The search covers 10 crystals of space group Cmmm that contain tin for a lattice parameter c of 4.31 Å ± 0.05 Å. Each candidate is calculated separately with LAK in VASP 6.6.1.

Mean atomic mass is already known for each candidate:

| candidate | mean atomic mass (u) |
|---|---|
| GeSnO4 | 42.6 |
| Co2IrSn3 | 111.0 |
| CoIr2Sn3 | 133.3 |
| GeSnS4 | 53.3 |
| SnSiO4 | 35.1 |
| HfSnO4 | 60.2 |
| HfSnSe4 | 102.2 |
| GeSnSe4 | 84.5 |
| Ti2SnPb3O9 | 65.3 |
| Ba3Ti2SnO9 | 51.4 |

Earlier results for crystals of space group Cmmm that contain tin show that those with a higher mean atomic mass mostly have a larger lattice parameter c. This guides the choice of the next candidate.

The search starts with GeSnSe4: lattice parameter c is 3.86 Å. The result is below target. Next is Co2IrSn3, with a higher mean atomic mass of 111.0 u, giving 4.31 Å. The target is met by Co2IrSn3: 4.31 Å.